In this example we search among 14 crystals of four elements. The goal is a band gap of 1.522 eV, within 0.080 eV. We run LDA calculations in GPAW, one candidate after another. The table below lists the mean atomic mass of every candidate. These values are already known.

| candidate | structure | mean atomic mass (u) |
|---|---|---|
| In4SbAs2P | Pmm2 | 95.2 |
| FeCoPb2O6 | Fm-3m | 62.5 |
| In2CuGeO6 | P-6m2 | 46.2 |
| Ba2LaSbS6 | Fm-3m | 72.8 |
| Cs2NbSbO6 | Fm-3m | 57.6 |
| Ba2HfPbO6 | P4/mmm | 75.6 |
| TaMoCN | P4/mmm | 75.7 |
| ScAlMgO4 | Imma | 22.9 |
| CdHgTeS | R3m | 118.2 |
| Zr2Ge2SeS | P4mm | 73.1 |
| Cs2InAgCl6 | Fm-3m | 70.1 |
| AlIn4As2P3 | Cm | 72.9 |
| BaTi2PbO6 | Fm-3m | 53.6 |
| Al2GaInN4 | P-42m | 36.8 |

The mean atomic mass is a good guide here. For crystals of four elements, earlier results show that a higher mean atomic mass mostly means a smaller band gap. We choose candidates with this in mind. First we calculate Cs2InAgCl6. The result is 0.602 eV. The value lies below the target. The next candidate should have a lower mean atomic mass. BaTi2PbO6 has 53.6 u, and it gives 1.803 eV. A straight line through the last two results puts the target at a mean atomic mass of about 57.5 u. Of the remaining candidates, Cs2NbSbO6 comes nearest (57.6 u), and it gives 1.567 eV. This crystal is the one we wanted. The search ends after three runs.